This search uses PBE in VASP 6.6.1 to find out at which biaxial strain in the (001) plane the volume per atom of BaSrTi2O6 (P4/mmm) comes to 13.063 Å³, within 0.050 Å³. Runs can be done only at -1.5, 0, +1.5 and +3 %, and at no other settings.

Run one is at +3 % and comes out at 13.208 Å³. The current value is too high. It is known that stretching a crystal usually gives it more volume, so +1.5 % is the sensible next setting. It gives 12.940 Å³. The search ends without a match. The target of 13.063 Å³ falls between the results for the neighbouring settings +1.5 % and +3 %, and both miss the tolerance. +1.5 % comes closest with 12.940 Å³. Interpolating linearly puts the target at roughly +2.2 %.